Search over share of Pb replaced by Ge for a given mean nearest-neighbour distance of Pb4TeSe2S (single layer)

The aim is to find the share of Pb replaced by Ge at which the mean nearest-neighbour distance of Pb4TeSe2S (single layer) reaches 2.7257 Å, within 0.0200 Å. This is determined from PBEsol calculations in VASP. Results can be obtained for 0, 25, 50, 75 and 100 %, and for no setting in between or beyond.

At 0 %, the first calculation gives 2.8194 Å.
The first run used the setting at one end of the range. Its value was too high. Only settings on one side are left, so 25 % is next. It gives 2.7349 Å.
This is within the tolerance, and the search ends here.